Strain along [0001] under uniaxial stress as a means to set the volume per atom of Al4In3As4P3 (R3m)

This section finds the strain along [0001] under uniaxial stress at which Al4In3As4P3 (R3m) has a volume per atom of 24.083 Å³, within 0.020 Å³. The runs use PBEsol in the unnamed code. The calculations cover only the settings -1.6, -0.8, 0, +0.8 and +1.6 %.

At +0.8 %, the first run gives 23.986 Å³. So far the value is too low. It is known that stretching a crystal usually gives it more volume. The search therefore moves to +1.6 %, which gives 24.093 Å³. This lies close enough to the target of 24.083 Å³. The search stops after two runs. By interpolation between the runs, 24.083 Å³ itself would lie at about +1.525 %.